**Finding the biaxial strain in the (001) plane that gives FeNiSi2 (Pmn2_1) the wanted density**

The task here is to find the biaxial strain in the (001) plane at which FeNiSi2 (Pmn2_1) has a density of 6.49 g/cm³, allowing 0.02 g/cm³ either way. The calculations use PBEsol in VASP. The settings at which I am able to carry out runs are -4.5, -3, -1.5 and 0 %.

The first run, at 0 %, gives 6.17 g/cm³. My result is too low at this point. Since stretching a crystal usually lowers its density, the next setting should be -1.5 %. It gives 6.28 g/cm³. From the last two runs, a straight line suggests about -4.4 %. I take -4.5 %, the nearest available setting, which gives 6.49 g/cm³. That is close enough to the target of 6.49 g/cm³, and I stop after three runs.